**Finding a crystal with a set Young's modulus among crystals of space group Pm that contain palladium**

Which of 9 crystals of space group Pm that contain palladium has a Young's modulus of 225.46 GPa, within 4.00 GPa? The Young's modulus is calculated with MACE-MPA-0 in MACE 0.3.16, one candidate at a time.

The volume per atom of each candidate is known from earlier calculations:

| candidate | volume per atom (Å³) |
|---|---|
| PdPtRu2Si4 | 14.4 |
| Co2PdPtGe4 | 14.9 |
| Pd2Pt2SiGe3 | 16.2 |
| FeCo2Ni3Pd2 | 12.4 |
| Fe2Ni5Pd4Pt | 13.2 |
| Ni3PdPt4Si8 | 14.1 |
| Fe3Pd5 | 14.5 |
| VPdPt2Si2Ge2 | 15.6 |
| Ni3Pd2Pt3Si4 | 13.4 |

Guide for the choice: in earlier results for crystals of space group Pm that contain palladium, the Young's modulus was mostly lower where the volume per atom was larger.

1. The calculation for Ni3PdPt4Si8, the first candidate, yields 184.78 GPa.
2. Since that is too low, Fe2Ni5Pd4Pt, with a smaller volume per atom of 13.2 Å³, is next. Result: 195.46 GPa.
3. Too low, so next comes a crystal with a smaller volume per atom: FeCo2Ni3Pd2, at 12.4 Å³. It gives 227.04 GPa.

This crystal is the one sought, and the search ends here.